Finding the strain along [0001] under uniaxial stress that gives ZnCdSn2O6 (R3) a target volume per atom

Using PET-MAD-S 1.6+D3(BJ) in UPET 0.3.1, the strain along [0001] under uniaxial stress was adjusted from run to run to bring the volume per atom of ZnCdSn2O6 (R3) to 12.27 Å³, within 0.01 Å³. The available settings are limited to 0, +1.2, +2.4 and +3.6 %.

The first run, at 0 %, gives 12.02 Å³. It is known that stretching a crystal usually gives it more volume. As the value at this point was too low, +2.4 % was chosen next and returned 12.19 Å³. The last two runs, joined by a straight line, point to about +3.5 %. Taking the nearest available setting, +3.6 %, gives 12.27 Å³. This meets the target within the tolerance, and the search finished after three runs.